We have 9 crystals of space group Pm and want one with a mean nearest-neighbour distance of 2.743 Å, give or take 0.010 Å. The mean nearest-neighbour distance is obtained from rev-vdW-DF2 calculations in VASP, for one candidate after another. For each candidate the mean atomic mass is known in advance, as shown in the following table.

| candidate | mean atomic mass (u) |
|---|---|
| WMoTeS3 | 83.93 |
| Ge7SnSe6S2 | 72.82 |
| HfNb3Si4 | 71.19 |
| GeSnTeSe | 99.48 |
| W3MoTe2Se2S4 | 99.07 |
| Bi3SbTe4Se2 | 141.70 |
| Nb3Co3Si2GeSn | 70.30 |
| Cd2Ge2Te2SeS | 92.04 |
| HfPtSe3S | 107.09 |

Among crystals of space group Pm, a higher mean atomic mass has mostly gone together with a larger mean nearest-neighbour distance in earlier results, and we use this to choose.

The search begins with Ge7SnSe6S2, which gives 2.553 Å. Since this falls short, we choose a candidate with a higher mean atomic mass, namely Cd2Ge2Te2SeS (92.04 u). Its result is 2.746 Å. That matches 2.743 Å within the tolerance, so this crystal is the one sought, found after two runs.